# Solution: tuning the pressure of C (diamond) through the biaxial strain in the plane normal to [111]

Here I determine the biaxial strain in the plane normal to [111] at which C (diamond) reaches a pressure of -8.5 GPa, within 0.6 GPa, by calculation with PBEsol in the unnamed plane-wave code. Runs are only possible at -2.5, -2.08, -1.67, -0.83, -0.42, +0.42, +0.83, +1.25, +1.67, +2.08 and +2.5 %.

I start at +2.08 %, which gives -16.1 GPa.
-0.42 % is the next setting I try, because the value is too low and stretching a crystal lowers the pressure in it. It yields 3.6 GPa.
I draw a straight line through the last two results. It meets the target near +1.12 %, so I run at +1.25 %, the closest setting, and get -10.0 GPa.
The target lies between the results at -0.42 % and +1.25 %, so I try +0.83 %, which lies between them. It gives -6.8 GPa.
Between the neighbouring settings +0.83 % and +1.25 % the result passes the target of -8.5 GPa, but neither comes close enough. The nearest is +1.25 % at -10.0 GPa. Interpolating linearly, I estimate the target would be reached at about +1.05 %.

Here is the full list of runs, kept in the order I ran them.

| strain (%) | pressure (GPa) |
|---|---|
| 2.08 | -16.1 |
| -0.42 | 3.6 |
| 1.25 | -10.0 |
| 0.83 | -6.8 |